A search was made for the strain along [001] under uniaxial stress at which the mean nearest-neighbour distance of NaGa4 (I4/mmm) equals 2.6941 Å to within 0.0008 Å, using AM05 as implemented in SIESTA. Calculations are available only at -0.5, 0, +0.5 and +1 %, so the search is confined to these settings.

Starting at -0.5 %, the calculation gives 2.6790 Å. Because stretching a crystal usually moves its atoms apart, a result that is too low points to the side of the range where 0 % lies, and the run at that setting gave 2.6837 Å.

Drawing a straight line through the last two points suggests a setting of about +1.11 %. The calculation at +1 %, the nearest possible value, gives 2.6942 Å. This lies within the tolerance, and the search ended there.